CdHgS2 (R3m): share of Cd replaced by Mg required for a target density

Calculations with PET-OMAD-S in UPET 0.3.1 serve to find the share of Cd replaced by Mg at which the density of CdHgS2 (R3m) equals 5.5 g/cm³ within 0.1 g/cm³. Calculations are available only at 0, 33.3, 66.7 and 100 %.

Starting at 100 %, the result is 5.0 g/cm³.

The value from the first run, made at an extreme setting, lies below the target. With the search thus confined to one side, 66.7 % follows and gives 5.5 g/cm³. The result meets the target of 5.5 g/cm³ within the tolerance, so the search stops here.